Crystals that contain zinc: screening by effective electron mass

The aim is to find, among 13 crystals that contain zinc, one with an effective electron mass of 0.32 mₑ (tolerance 0.02 mₑ). Candidates are calculated one by one using mBJ in VASP. Before these calculations, all geometries had been optimised using PBEsol. Values of band gap from earlier calculations are listed for every candidate below.

| candidate | band gap (eV) |
|---|---|
| Zn2Cd3Se2S3 (R3m) | 2.63 |
| CaMgZn4As4 (P2/m) | 0.78 |
| HfZn2GeO6 (R3) | 5.01 |
| ZnGa6SiN8 (P-42m) | 2.68 |
| Zn4SiS6 (Cc) | 3.11 |
| Zn2CdTeSe2 (P3m1) | 1.89 |
| MgZnTl2H6 (Fm-3m) | 1.91 |
| V2Zn2O7 (C2/m) | 2.65 |
| Mg6ZnS7 (R-3m) | 3.21 |
| ZnCoF4 (Cmmm) | 5.76 |
| ZnCdC2O6 (R-3) | 5.84 |
| Zn3CdS4 (P3m1) | 2.93 |
| MgZnGe2O6 (Cm) | 3.49 |

Among crystals that contain zinc, a larger band gap has mostly gone with a larger effective electron mass in earlier results. The search used this as a guide.

A first calculation for Zn4SiS6 returns 0.35 mₑ. The value is above the target, so Zn3CdS4 is chosen for its smaller band gap of 2.93 eV. Its result is 0.32 mₑ. This crystal meets the target within the tolerance, and the search finished after two runs.